The question considered here is which share of Nb replaced by Ta gives HfTi2Nb3N6 (Pmm2) a formation energy of -1.314 eV/atom, to within 0.003 eV/atom. It is answered with PBE calculations carried out in the unnamed plane-wave code. The set of settings at which calculations were possible is limited to 0, 33.3, 66.7 and 100 %.

At 100 %, the initial run yields -1.285 eV/atom. A value that is too high at an extreme setting leaves only one direction open. Accordingly, 66.7 % was examined next, and it gave -1.305 eV/atom. The value approached the target without reaching it, so the setting is taken further, to 33.3 %, where the result is -1.315 eV/atom. The target is thus reached within the tolerance, and the search ends here. The runs, when interpolated, suggest that the value would equal -1.314 eV/atom exactly at about 36.6 %.